Search for the thickness of a film with (110) faces that gives ZnTe (zinc blende) a target mean nearest-neighbour distance

The search concerns ZnTe (zinc blende): which thickness of a film with (110) faces gives a mean nearest-neighbour distance of 2.569 Å, within 0.003 Å? It is carried out with r2SCAN in VASP 6.6.1. Runs can be performed at the following settings only: 4.3, 8.6, 12.8 and 17.1 Å.

The search begins at 12.8 Å, which gives 2.611 Å. The result exceeds the target. To learn the direction, a second run is made at 8.6 Å. It gives 2.598 Å. The direction was right, the step too short. The next run, at 4.3 Å, gives 2.568 Å. The target is reached within the tolerance, and the search is stopped.